Candidates are taken from 14 point defects in crystals that contain scandium and calculated one by one with MACE at the MACE-MPA-0+D3(BJ) level, until one has a substitution energy within 0.40 eV of 7.19 eV.

The change in volume per atom of each candidate is known from earlier calculations:

| candidate | crystal structure | defect | change in volume (%) |
|---|---|---|---|
| ScInN2 | R-3m | Ge-doped, +1.2% biaxial strain in the (0001) plane, cell of 28 atoms | 3.531 |
| Sc2InN3 | P-3m1 | S-doped, cell of 24 atoms | 4.152 |
| Sc4InN5 | C2/m | C-doped, cell of 30 atoms | 1.014 |
| Sc5InN6 | P2/m | C-doped, cell of 24 atoms | 1.311 |
| ScSbTeSe2 | R3m | I-doped, cell of 35 atoms | 1.282 |
| Sc3AlN4 | I4/mmm | O-doped, cell of 32 atoms | -0.374 |
| Sc5AlN6 | P2/m | O-doped, cell of 24 atoms | -0.710 |
| ScGaO3 | Cm | Cd-doped, cell of 30 atoms | 2.114 |
| YSc3Al2N6 | C2 | Sn-doped, cell of 36 atoms | 1.315 |
| CsKScAgCl6 | F-43m | Hg-doped, cell of 40 atoms | 1.367 |
| Ba3Sc2S6 | I4/mmm | La-doped, cell of 33 atoms | -1.330 |
| ScAlN2 | R-3m | Si-doped, cell of 32 atoms | -0.820 |
| Y2Sc3In2N7 | Imm2 | Pb-doped, cell of 28 atoms | 2.262 |
| ScTaSi2O8 | I-4m2 | In-doped, cell of 36 atoms | 5.966 |

Trend used for selection, valid for point defects in crystals that contain scandium: a larger change in volume per atom usually goes with a higher substitution energy, according to earlier results.

Sn-doped YSc3Al2N6 is calculated first. Result: 2.65 eV. Below target. A candidate with a larger change in volume per atom is taken: S-doped Sc2InN3, change in volume per atom = 4.152 %, giving 1.40 eV. For S-doped Sc2InN3, the deviation from the target increased despite the trend in change in volume per atom. The rule of thumb does not hold in every case. Since the value is below the target, In-doped ScTaSi2O8 is chosen for its larger change in volume per atom (5.966 %). Result: 7.15 eV. With 7.15 eV, In-doped ScTaSi2O8 meets the target of 7.19 eV after three runs.